For TiS3 (P2_1/m), the biaxial strain in the (001) plane giving a minimum optical phonon frequency of 64.7 cm⁻¹ within 0.9 cm⁻¹ is located by calculations with PBE+D3(BJ) in VASP. Calculations are available only at the following settings: -1, 0, +1 and +2 %.

A first calculation at +2 % gives 82.9 cm⁻¹.

The first run used the extreme setting at one end of the available range, and its value was already too high. Only settings on one side of it could therefore bring the value down, and the next run used +1 %, which gave 82.5 cm⁻¹.

Moving further in the same direction, the next run at 0 % gives 77.9 cm⁻¹, since the last step was not sufficient.

The last step went in the right direction but not far enough. The next run, further on at -1 %, gives 64.7 cm⁻¹.

This lies within the tolerance of the target value, and the search ends here.